Screening crystals of space group P-3m1 for a given minimum direct gap

Here 13 crystals of space group P-3m1 are screened for a minimum direct gap of 1.248 eV, within 0.100 eV. The minimum direct gap of each candidate is computed separately with r2SCAN+rVV10 in VASP 6.6.1.

The table below lists the mean nearest-neighbour distance for each candidate. The values come from earlier calculations.

```
candidate    mean nearest-neighbour distance (Å)
Cs2Al2Sb2O7                               1.9918
CdZnS2                                    2.4353
Y2Ge2O5                                   2.2853
ZnCdSe2                                   2.5489
Ce2ZrO6                                   2.2509
Sb2Te3                                    3.0337
Rb2Al2Sb2O7                               1.9751
BSe                                       1.8879
Sc2Ge2O5                                  2.1948
K2Al2Sb2O7                                1.9484
HfPtSe4                                   2.5885
GeSnSe4                                   2.6414
In2Ge2S5                                  2.6050
```

Earlier results for crystals of space group P-3m1 show that those with a larger mean nearest-neighbour distance mostly have a smaller minimum direct gap. This guides the choice of candidates.

The first candidate, Sb2Te3, gives 0.426 eV. Since the result is too low, GeSnSe4 is chosen next for its smaller mean nearest-neighbour distance of 2.6414 Å. It yields 0.659 eV. Being below the target, this calls for a candidate with a smaller mean nearest-neighbour distance. CdZnS2, at 2.4353 Å, gives 1.759 eV. A straight line through the last two points indicates a mean nearest-neighbour distance of about 2.5310 Å, and ZnCdSe2, whose mean nearest-neighbour distance of 2.5489 Å is the nearest among the rest, returns 1.434 eV. A straight line through the last two results puts the target at a mean nearest-neighbour distance of about 2.6139 Å. Of the crystals left, In2Ge2S5 comes nearest (2.6050 Å) and gives 0.909 eV. A result that is too low calls for a smaller mean nearest-neighbour distance. The candidate HfPtSe4 has 2.5885 Å. It yields 1.182 eV. This value is within the tolerance. The search thus ends after six runs with this crystal.